At which share of Zr replaced by Hf does the density of ZrTiH2 (Pm) come to 7.257 g/cm³, within 0.200 g/cm³? This was determined from SevenNet-l3i5 calculations performed in SevenNet 0.13.0. Runs are available at 0, 33.3, 66.7 and 100 % and at no other settings.

The first run was performed at 100 % and gave 8.352 g/cm³.

An extreme setting was used for the first run, and its value exceeded the target. The remaining candidates therefore all lay to one side of it. Moving to 33.3 % gave 6.122 g/cm³.

A straight line through the last two points reaches the target at about 67 %. The nearest available setting is 66.7 %, which gave 7.219 g/cm³.

The result is within the tolerance, and no further runs were needed. In total the search took three runs.